For Co4Si3Ge (R3), I searched for the biaxial strain in the (0001) plane that gives a density of 7.464 g/cm³ within 0.010 g/cm³, using calculations with r2SCAN in GPAW 26.7.0. I could only run the calculations at -1.5, -0.75, 0, +0.75 and +1.5 %.

For a starting point I chose +1.5 %. This gave 7.296 g/cm³. Because stretching a crystal usually lowers its density, and my value was too low, I tried 0 % next and obtained 7.434 g/cm³. The value was getting closer but had not reached the target yet. I therefore tried -0.75 %, a bit further on, which gave 7.501 g/cm³. I found no setting that works. The neighbouring settings -0.75 % and 0 % give results on either side of 7.464 g/cm³, yet both are outside the tolerance. Of the two, 0 % comes closest with 7.434 g/cm³, and a linear estimate puts the target at about -0.34 %.

The runs I made, listed in the same order as I did them, are shown in this table.

| strain (%) | density (g/cm³) |
|---|---|
| 1.5 | 7.296 |
| 0 | 7.434 |
| -0.75 | 7.501 |